This section looks for the share of Te replaced by S at which the effective hole mass of Bi5SbTe9 (Cm) is 0.502 mₑ, within 0.030 mₑ. All runs use r2SCAN+D4 in VASP 6.6.1. Structures used here come from an earlier relaxation with r2SCAN+D3(BJ). Calculations can be carried out only at the following settings: 0, 11.1, 77.8 and 100 %.

A first run at 0 % yields 0.187 mₑ. Because the opening run used the extreme setting and fell short of the target, the remaining options all lie on one side of it. Next in line is 11.1 %, with a result of 0.396 mₑ. Right direction, but not far enough yet. At 77.8 %, further along, the result is 0.486 mₑ. That result lies within the tolerance, so the search stops here after three runs.